**Strain along [100] under uniaxial stress as a means of setting the Fermi velocity of WMoN2 (Pmm2)**

At which strain along [100] under uniaxial stress does the Fermi velocity of WMoN2 (Pmm2) come to 5.42 ×10⁵ m/s, within 0.01 ×10⁵ m/s? This question is addressed by PBE calculations performed with FLEUR MaX-R8.1. Prior to these calculations, all structures were relaxed using r2SCAN. No settings other than -1.5, -0.75, 0, +0.75 and +1.5 % were included in the calculations.

A first run is performed at 0 % and gives 5.39 ×10⁵ m/s. This falls short of the target, and a single run does not indicate the direction of change, so a second run is performed at +0.75 %, giving 5.37 ×10⁵ m/s. Since the last step led away from the target, the search moves to the other side, at -0.75 %, where the value is 5.42 ×10⁵ m/s. The result agrees with 5.42 ×10⁵ m/s to within the tolerance, so the search ends here, after three runs in total.